The question is at which biaxial strain in the (001) plane the maximum atomic spin moment of Ti3Fe5 (Im-3m) reaches 2.37 μB, within 0.01 μB. Calculations with PBEsol in VASP 6.6.1 are used to answer it. Calculations are available only at -3, -2, -1 and 0 %.

At -1 %, the first calculation gives 2.39 μB. This value is too high. One run does not show which way to move, so a second run is made at -3 %. It gives 2.33 μB. A straight line through the last two runs reaches the target at about -1.7 %. The nearest available setting is -2 %, which gives 2.37 μB. With this value the target is reached within the tolerance. The search is complete.